**Finding the biaxial strain in the (10-10) plane that gives CdHgTeS (R3m) a set in-plane stress**

We want the biaxial strain in the (10-10) plane at which the in-plane stress of CdHgTeS (R3m) reaches -0.69 GPa, within 0.10 GPa. LDA calculations in SIESTA 5.4.2 answer this. The runs exist for -1.5, -0.75, +0.75 and +1.5 %, and for no other settings.

Run one uses +0.75 % and yields 0.46 GPa. Here more stretching needs more tensile stress. Our result is too high, so -0.75 % is the sensible next step. It yields -0.46 GPa.

One step more in the same direction: -1.5 %. The result is -0.96 GPa. We find no suitable setting. The target of -0.69 GPa falls between the results for the neighbouring settings -1.5 % and -0.75 %. Both lie outside the tolerance. Of the two, -0.75 % comes closest with -0.46 GPa. Interpolating in a straight line, we estimate the target at about -1.09 %.